Question: which of 11 films with (001) faces that contain iodine reaches an ionisation energy of 6.57 eV, to within 0.07 eV? Candidates are run one after another with PBEsol in VASP. The table below lists the band gap of each candidate, as found in earlier calculations.

| candidate | crystal structure | film | band gap (eV) |
|---|---|---|---|
| NaIO4(001) | I4_1/a | 5.9 Å | 2.31 |
| PtI2(001) | P2_1/c | 13.6 Å | 0.60 |
| CsI3(001) | Pnma | 10.1 Å | 1.90 |
| CaI2(001) | Pnnm | 9.1 Å | 3.81 |
| InI(001) | Cmcm | 9.4 Å | 1.58 |
| In3Au2I5(001) | – | 12 Å, Au at the surface | 1.07 |
| K2In3I5(001) | – | 12 Å, K at the surface | 1.98 |
| BaI2(001) | Pnma | 15.9 Å | 3.73 |
| Li3Cu2I5(001) | – | 15 Å, Cu at the surface | 0.61 |
| Cd2P3I(001) | C2/c | 3.7 Å | 1.23 |
| LiI(001) | – | 15 Å, Li at the surface | 4.24 |

For films with (001) faces that contain iodine, earlier results point to a rule: a larger band gap usually means a higher ionisation energy. That guides the choice of candidates.

1. The search begins with InI(001), at 5.14 eV.
2. Since that is too low, we pick BaI2(001), whose band gap is larger at 3.73 eV. Its result is 6.59 eV.

That fits, so the search stops with this crystal.